At which pressure does the band gap of Li5NCl2 (R-3m) reach 2.947 eV, within 0.008 eV? Calculations with HSEsol in VASP 6.6.1 answer this. The structures used here come from an earlier relaxation with PBEsol. Runs can only be done at 0, 3, 6 and 12 GPa. Nothing in between is available.

The first run, at 0 GPa, gives 3.005 eV. With the first run at an extreme setting giving too high a value, there was only one way to go, and 3 GPa was run next, giving 2.951 eV. This lies within the tolerance, and the search ends.